Finding the share of Ge replaced by Si that gives Pd2Ge (P-62m) a chosen lattice parameter a

For Pd2Ge (P-62m), I searched for the share of Ge replaced by Si that gives a lattice parameter a of 6.6279 Å within 0.0100 Å, using calculations with PET-OMat-S in UPET. I could only run the calculations at 0, 33.3, 66.7 and 100 %.

My first run, at 100 %, gave 6.5056 Å. Since I had started at one end of the range and the result was too low, I could only move in one direction. I chose 33.3 % next, and it gave 6.6312 Å. The result is within the tolerance, which ended the search after two runs. From an interpolation between the runs, 6.6279 Å itself would be reached at about 35.1 %.